Here is how I searched 8 crystals that contain neodymium for a density of states near the Fermi level of 6.915 states/eV per atom, within 0.100 states/eV per atom. The runs used PBEsol in the unnamed code, one candidate at a time.

These are the known mean atomic masses of the candidates:

```
candidate          mean atomic mass (u)
Li2NdSm (Heusler)                    77
Nd2AlFeO6 (Fm-3m)                    47
NdSmMg2 (Heusler)                    86
NdFeAsO (P4/nmm)                     73
Nd2CuO4 (I4/mmm)                     59
NdSmZn2 (Heusler)                   106
NdSm (NiAs type)                    147
CaNdMg4 (F-43m)                      47
```

For crystals that contain neodymium, earlier results show a clear trend. A higher mean atomic mass usually means a higher density of states near the Fermi level. So I picked candidates with that in mind.

I started with Nd2CuO4, which gave 1.686 states/eV per atom. That falls short. A crystal with a higher mean atomic mass should help, so I ran NdSm, whose mean atomic mass is 147 u. It gave 6.852 states/eV per atom. That matches 6.915 states/eV per atom within the tolerance. This is the one. It took two runs.